Which of 13 crystals that contain oxygen has a band gap of 1.5 eV, within 0.1 eV? The candidates were calculated one at a time with LDA in CP2K 2026.2 to answer this. The crystal structures used here had been relaxed beforehand with PBEsol.

Each candidate's mean atomic mass, available before the search, appears in the table below.

```json
[
  {"candidate": "Na4TiP2O9 (Cmme)", "mean atomic mass (u)": 22},
  {"candidate": "SiGePb2O8 (Cmm2)", "mean atomic mass (u)": 54},
  {"candidate": "Sc2GaInO6 (R3)", "mean atomic mass (u)": 37},
  {"candidate": "SiO2 (P4_32_12)", "mean atomic mass (u)": 20},
  {"candidate": "MgSnO3 (R32)", "mean atomic mass (u)": 38},
  {"candidate": "Y2NiSnO6 (P4/mmm)", "mean atomic mass (u)": 45},
  {"candidate": "Ga2O3 (R-3c)", "mean atomic mass (u)": 37},
  {"candidate": "MgZnO2 (Pmn2_1)", "mean atomic mass (u)": 30},
  {"candidate": "CdHClO (P6_3mc)", "mean atomic mass (u)": 41},
  {"candidate": "LaYAl2O6 (P4/mmm)", "mean atomic mass (u)": 38},
  {"candidate": "NiBiO3 (R3c)", "mean atomic mass (u)": 63},
  {"candidate": "AlAgO2 (R-3m)", "mean atomic mass (u)": 42},
  {"candidate": "ZnCd3Hg2O6 (Cm)", "mean atomic mass (u)": 75}
]
```

For crystals that contain oxygen, previous results indicate that the band gap is mostly smaller when the mean atomic mass is higher, and the search made use of this.

1. For NiBiO3, the first candidate, the calculated band gap is 0.0 eV.
2. The value is too low, which points to a crystal with a lower mean atomic mass, and SiGePb2O8, whose mean atomic mass is 54 u, yields 0.0 eV.
3. Being too low, the result leads to AlAgO2, a candidate with a lower mean atomic mass of 42 u. Its calculation gives 1.5 eV.

That matches 1.5 eV within the tolerance, so this crystal is the one being looked for.